Using PET-MAD-S 1.6+D3(BJ) in UPET, I searched for the share of Ga replaced by Al at which GaP (zinc blende) has a mean nearest-neighbour distance of 2.351 Å, within 0.001 Å. I can only run the calculation at the following settings: 0, 25, 50, 75 and 100 %.

A first calculation at 50 % gives 2.354 Å.

Since the result is too high and one run cannot show the direction, I ran a second calculation at 25 %. The result is 2.351 Å. That result lies close enough to the target of 2.351 Å, and the search stops after two runs.